Search over biaxial strain in the (10-10) plane for a chosen band gap of AlGaO3 (R3c)

At which biaxial strain in the (10-10) plane does the band gap of AlGaO3 (R3c) come to 3.983 eV, within 0.020 eV? Calculations with PBEsol in Quantum ESPRESSO answer this. The data set covers -1.5, -0.75, 0, +0.75 and +1.5 % and no intermediate settings.

At 0 %, the starting run gives 3.903 eV.

Too low so far. A single point cannot tell which way the value moves, so another run is made at +1.5 %, giving 3.666 eV.

By a linear estimate from the last two runs, the target lies at about -0.51 %. Running at -0.75 %, the nearest available setting, gives 3.981 eV.

Since this lies within the tolerance of the target, no further runs are needed.